This memo sets out a search among 11 crystals that contain lithium for a formation energy of -0.74 eV/atom within 0.08 eV/atom, calculating one candidate at a time with PBE in CP2K 2026.2.

For each candidate, the mean nearest-neighbour distance from previous calculations is tabulated below.

```
candidate	mean nearest-neighbour distance (Å)
Li2Al2TeSe3 (C2)	2.486
LiInSe2 (I-42d)	2.589
LiCo6P4 (P-6m2)	2.263
Li8HfO6 (R-3)	1.945
LiMg (R-3m)	3.119
LiMgPdSn (F-43m)	2.837
RbLi6BiO6 (R-3m)	2.091
CsLiWO4 (I-4)	2.021
Li3SeS2 (P4/mmm)	2.693
LiMg2P2 (I4/mmm)	2.736
Na2Li2TeO (R-3m)	2.494
```

In crystals that contain lithium, earlier calculations show the formation energy tending to be higher when the mean nearest-neighbour distance is larger. Candidates are chosen with this in mind. Starting with Li8HfO6, the formation energy comes out at -2.27 eV/atom. Next comes Li3SeS2, chosen for its larger mean nearest-neighbour distance of 2.693 Å because the last result was too low, and it yields -0.74 eV/atom. This is the crystal sought, and the search ends after two runs.